Calculations with PET-OMat-S in UPET 0.3.1 were used to find the strain along [001] under uniaxial stress that brings the density of InH2F (P4/mmm) to 3.587 g/cm³ within 0.005 g/cm³. The computed settings are restricted to -1.5, -0.75, 0, +0.75 and +1.5 %.

Starting at −1.5 %, the calculation gives 3.670 g/cm³. It is known that stretching a crystal usually lowers its density. As the value so far is too high, the next run used −0.75 % and yielded 3.646 g/cm³. Drawing a straight line through the last two points places the target at about +1.09 %. The run at +0.75 %, the nearest available setting, gives 3.598 g/cm³. The target has not yet been reached in this direction. A run further on, at +1.5 %, gives 3.574 g/cm³. The target of 3.587 g/cm³ lies between the results for the neighbouring settings +0.75 % and +1.5 %, but neither is within the tolerance. The closest is +0.75 %, with 3.598 g/cm³. Linear interpolation between the two results reaches the target at about +1.09 %.